We look for a maximum zone-centre phonon frequency without LO shift of 308.69 cm⁻¹, within 20.00 cm⁻¹, among 13 crystals of space group P-4m2. One crystal is calculated at a time. The method is SevenNet-0, and the program is SevenNet. The following values of the volume per atom were calculated earlier. There is one per candidate.

| candidate | volume per atom (Å³) |
|---|---|
| Mg2CuAgAs2 | 18.137 |
| LuTaO4 | 11.158 |
| La2ZnNiSb4 | 25.294 |
| TiNbO4 | 10.434 |
| Rb3K3Ag2O2 | 33.222 |
| ZrHf3O8 | 11.386 |
| La2Ti3AuSi4 | 19.788 |
| Fe3Co2Ni7 | 11.067 |
| CuSbTe2 | 33.068 |
| HfNbO4 | 11.243 |
| ZrNbO4 | 11.407 |
| Ti2Al2NiCu2Pt | 13.840 |
| Hf3NbO8 | 11.210 |

Earlier results for crystals of space group P-4m2 show a trend. Those with a larger volume per atom mostly have a lower maximum zone-centre phonon frequency without LO shift. This trend guides the choice of candidates.

The search starts with TiNbO4. The result is 553.24 cm⁻¹.

The last result is too high. A larger volume per atom should help, so La2Ti3AuSi4 (19.788 Å³) is calculated. It gives 353.99 cm⁻¹.

This is too high. So a crystal with a larger volume per atom is next: La2ZnNiSb4, with 25.294 Å³. It gives 159.40 cm⁻¹.

Result: none found. The volume per atom sought lies between 19.788 Å³ and 25.294 Å³, judging by the search rule and the data gathered. Every candidate inside that window has already been tried. The best result belongs to La2Ti3AuSi4, at 353.99 cm⁻¹.